Finding the biaxial strain in the (001) plane at which ZnBeTe2 (P-4m2) reached a chosen band gap

We searched for the biaxial strain in the (001) plane at which ZnBeTe2 (P-4m2) had a band gap of 1.78 eV, allowing a deviation of 0.02 eV. All runs used WC in FLEUR. As a first step, done beforehand, the crystal structures had been relaxed with PBEsol. We could only run calculations at -1.5, -0.75, 0, +0.75 and +1.5 %, so we limited the search to these settings.

We began with a run at 0 %, which gave 1.61 eV. That was too low. To learn which way the value changed, we ran a second calculation at -0.75 %, which gave 1.53 eV.

A straight line through the last two runs reached the target at about +1.59 %. The nearest setting available was +1.5 %, which gave 1.77 eV. That was close enough, and the search ended here.